Screening of crystals that contain titanium for a target formation energy

This record covers a search among 12 crystals that contain titanium for a formation energy of -3.032 eV/atom within 0.100 eV/atom. The formation energy of each candidate was calculated individually, using r2SCAN in the unnamed plane-wave code.

Values of mean nearest-neighbour distance for all candidates, taken from previous calculations, were as follows.

```
candidate,mean nearest-neighbour distance (Å)
TiNbO4 (Cmmm),1.99
TiAl5Ir (P4/mmm),2.58
HfTiSbP (P-6m2),2.60
ZrTi2C3 (Immm),2.19
ZrTi2TaN4 (C2/m),2.13
Sr2HfTiO6 (I4/m),2.11
ZrHfTi2N4 (I-4m2),2.18
Ti2NbAl5 (P4/mmm),2.77
TiWSi2Ge2 (Amm2),2.66
TiTe (WC type),2.79
Ti2NbCN2 (I4mm),2.11
SrZrTi2O6 (P4/mmm),2.07
```

Earlier results for crystals that contain titanium showed that those with a larger mean nearest-neighbour distance mostly had a higher formation energy. This trend was used to choose the next candidate.

Run one was done for Ti2NbCN2 and gave -1.441 eV/atom. Since the value exceeded the target, TiNbO4 was chosen for its smaller mean nearest-neighbour distance of 1.99 Å. The result was -3.041 eV/atom. This crystal fulfilled the target, -3.032 eV/atom, and the search ended after two runs.